### Adjusting share of Sb replaced by As to reach a chosen lattice parameter a in InSb (zinc blende)

Calculations with CHGNet 0.3.0 in the chgnet package were used to find the share of Sb replaced by As that brought the lattice parameter a of InSb (zinc blende) to 6.64 Å, within 0.02 Å. The runs were limited to 0, 25, 50, 75 and 100 %. No other settings were possible.

The series began at 50 %, with a result of 6.40 Å. Too low. With only one point the direction was not known, so a second run followed at 25 %, giving 6.52 Å. Since the last step had not gone far enough, the next run went further, to 0 %, and gave 6.64 Å. The result lay within the tolerance, so the search stopped there.